Which of 12 crystals that contain indium has a shear modulus of 42.04 GPa, within 3.00 GPa? The shear modulus is calculated with r2SCAN in the unnamed code, one candidate at a time.

Earlier calculations give the formation energy for each candidate. The values are listed below.

| candidate | structure | formation energy (eV/atom) |
|---|---|---|
| ScGaIn2O6 | R3 | -2.37 |
| YSc2In2N5 | Imm2 | -1.19 |
| MgGaInSe4 | R3m | -0.83 |
| GaIn2As3 | P3m1 | -0.39 |
| ThInTe | P4/nmm | -0.97 |
| LiIn2Rh | Heusler | -0.50 |
| InP | zinc blende | -0.38 |
| YIn2N3 | P-3m1 | -0.61 |
| In2Cu2TeSeS2 | P1 | -0.51 |
| In4SbAsP2 | Cm | -0.31 |
| InCuAg2 | I-4m2 | 0.03 |
| Al5InP6 | P31m | -0.68 |

We rely on a trend seen in crystals that contain indium. There, the shear modulus is mostly lower when the formation energy is higher. The trend applies only to crystals that contain indium. The search begins with GaIn2As3. The result is 32.49 GPa. Since the result is too low, the next choice is YIn2N3, with a lower formation energy of -0.61 eV/atom. The calculation gives 96.71 GPa. Too high. Next comes LiIn2Rh, whose formation energy is higher at -0.50 eV/atom. Its result is 41.74 GPa. This is within the tolerance. The search is complete.